To find the pressure giving Li2AuSn (F-43m) an elastic constant C12 of 95 GPa (tolerance 4 GPa), a series of PBEsol calculations was run in VASP. Calculations are available only at the following settings: 0, 4, 8 and 16 GPa.

Run 1 at 0 GPa gives 59 GPa.

Starting from an end setting gave a result that is too low. The search therefore proceeds in the one direction left open, to 8 GPa, where the result is 96 GPa.

This is within the tolerance, and the search ends.

Interpolated between the calculated settings, the point at which the value equals 95 GPa lies at about 7.78 GPa.